The aim was to find the share of Ga replaced by Al at which the volume per atom of Ga6PN5 (Cm) reached 11.92 Å³, within 0.04 Å³. Each run was a PBEsol calculation in VASP. Only 0, 33.3, 50, 83.3 and 100 % were available as settings for the runs.

The first run, at 0 %, gave 12.61 Å³. The value from the first run, made at the edge of the available settings, was too high. This left settings on one side only. 50 % came next and gave 12.20 Å³.

The straight line through the two latest points met the target at about 84 %. At 83.3 %, the nearest available setting, the result was 11.92 Å³. Since this lay within the tolerance, the search was complete.